Target: a minimum direct gap of 2.297 eV, within 0.060 eV. Candidates: 9 crystals that contain lead. Each is calculated in turn with LDA in Quantum ESPRESSO. Structures were relaxed with PBEsol before these calculations. For every candidate, the mean atomic mass is already known. It is listed below.

```
candidate   structure  mean atomic mass (u)
Si2SnPbO8        Imm2                    43
CdPbS2           R-3m                    96
ScNbPb2O6      P4/mmm                    65
Cd3PbTe4          R3m                   132
MgPbSe2          R-3m                    97
Ba3Nb2PbO9      P-3m1                    63
SiPb6O8        P6_3mc                    93
CaPbSb4O12      P-31m                    51
TiPbBi2O6          R3                    77
```

For crystals that contain lead, earlier results indicate that the minimum direct gap is mostly smaller where the mean atomic mass is higher. The search uses this to decide which candidate to try.

Run 1 is Cd3PbTe4. Its minimum direct gap comes out as 0.860 eV. This is too low. The next candidate is TiPbBi2O6, whose mean atomic mass is lower, at 77 u. It gives 2.293 eV. This is the crystal searched for. The search ends.